### Setting the minimum direct gap of CdPbTeSe (R3m) by adjusting the pressure

I want the pressure at which CdPbTeSe (R3m) has a minimum direct gap of 1.331 eV, to within 0.004 eV. To find it, I run HSE06 calculations in PySCF 2.15.1. The structures used here had already been relaxed with PBE. For the calculations, I am limited to 0, 2, 6 and 8 GPa.

At 0 GPa I obtain 1.249 eV. I began with the setting at the end of the range. The value there is too low, so the remaining candidates all lie on one side, and I continue with 6 GPa, which gives 1.315 eV.

The straight line through the last two runs crosses the target at about 7.5 GPa. I therefore calculate at 8 GPa, the nearest setting, which yields 1.333 eV. The result lies within the tolerance, and I end the search.